For Zn3HgSeS3 (P3m1), we seek the strain along [1-100] under uniaxial stress at which the volume per atom comes to 22.85 Å³ within 0.01 Å³, using MACE-MPA-0 calculations in MACE. Calculations are available only at 0, +1, +2 and +3 %, so the answer must be chosen from these settings.

In the first run, at 0 %, the value obtained is 22.67 Å³. Because stretching a crystal usually gives it more volume, a value that is too low calls for a move to +2 %. That setting gives 22.85 Å³. This meets the target of 22.85 Å³ within the tolerance, and no further runs are needed.